A target substitution energy among lead-doped crystals

Among 11 lead-doped crystals, the aim is to find a crystal with a substitution energy of 0.694 eV, within 0.100 eV. Each candidate is calculated in turn, using PBEsol in the unnamed code.

The following table gives the distance to the site's neighbours of the candidates, taken from calculations made earlier.

| candidate | crystal structure | defect | mean distance to neighbours (Å) |
|---|---|---|---|
| CuInS2 | P-4m2 | Pb-doped, cell of 32 atoms | 2.6967 |
| TaAs | I4_1md | Pb-doped, cell of 36 atoms | 2.7369 |
| Na3Sn | I4/mmm | Pb-doped, cell of 32 atoms | 3.4148 |
| AgInTe2 | I-42d | Pb-doped, cell of 32 atoms | 2.9829 |
| TaAlCo2 | Heusler | Pb-doped, cell of 32 atoms | 2.6505 |
| Sc2GaInN4 | P2_1/m | Pb-doped, cell of 32 atoms | 2.3225 |
| Lu3GaO6 | R-3 | Pb-doped, cell of 40 atoms | 2.2689 |
| TaNbC2 | Pmma | Pb-doped, cell of 32 atoms | 2.3406 |
| Al3In | I4/mmm | Pb-doped, cell of 32 atoms | 3.1149 |
| Al2Ga4P5N | C2 | Pb-doped, cell of 36 atoms | 2.4252 |
| GaCuTe2 | R3m | Pb-doped, cell of 28 atoms | 3.0407 |

Among lead-doped crystals, earlier results show that those with a larger distance to the site's neighbours mostly have a lower substitution energy. This guides the choice of the next candidate.

1. The search starts with Pb-doped Sc2GaInN4, and the calculation gives 3.536 eV.
2. This is too high, so the next candidate should have a larger distance to the site's neighbours. The choice is Pb-doped TaAs, whose distance to the site's neighbours is 2.7369 Å, and it gives 3.373 eV.
3. Since the result lies above the target, a crystal with a larger distance to the site's neighbours is taken next: Pb-doped Al3In, at 3.1149 Å, which gives 0.719 eV.

This crystal is therefore the one the search was looking for, and the search ends after three runs.